Sought is a crystal among 12 crystals of space group R32 whose formation energy lies within 0.10 eV/atom of −0.90 eV/atom. Calculations use LDA in GPAW 26.7.0, one candidate after another. Earlier calculations give the following values of mean nearest-neighbour distance for the candidates.

```
candidate  mean nearest-neighbour distance (Å)
Nb3V3Sn2                                 2.593
Zr3Nb3Hg2                                2.733
LaYCo2O6                                 1.968
Zr3Ti3Hg2                                2.706
LaLuAl2O6                                1.962
BaCO3                                    1.556
Ni3Se2                                   2.314
YGaO3                                    2.051
AlGaO3                                   1.898
LaYAl2O6                                 1.968
Au5Sb                                    2.862
Au5Pd                                    2.822
```

Guide for the choice: in earlier results for crystals of space group R32, the formation energy is mostly higher where the mean nearest-neighbour distance is larger.

The first candidate is Au5Pd, with a formation energy of −0.03 eV/atom. Since the value is too high, the search moves to a smaller mean nearest-neighbour distance. The choice is Nb3V3Sn2 (2.593 Å), which gives −0.14 eV/atom. The result lies above the target, so Ni3Se2, whose mean nearest-neighbour distance is smaller at 2.314 Å, is tried. It gives −0.32 eV/atom. Above the target: a smaller mean nearest-neighbour distance is needed, and YGaO3, at 2.051 Å, gives −2.95 eV/atom. Answer: none of the remaining candidates. To reach the target of −0.90 eV/atom, the wanted crystal would need a mean nearest-neighbour distance from 2.051 Å to 2.314 Å, judging by the results so far and the rule used in the search. No untried candidate lies in that range. The nearest result came from Ni3Se2, at −0.32 eV/atom.